The aim is to find the biaxial strain in the (001) plane at which AlGaN2O8 (C2) reaches a volume per atom of 11.13 Å³, to within 0.02 Å³. We use SevenNet-0 calculations, run in SevenNet. We can only run the calculation at -1.6, -0.8, 0, +0.8 and +1.6 %.

We start at −1.6 %, which gives 11.00 Å³.

With the value too low at this point, the physics helps: stretching a crystal usually gives it more volume. Following that, the next setting is −0.8 %, which gave 11.12 Å³.

With that, the result is within the tolerance and the search is done.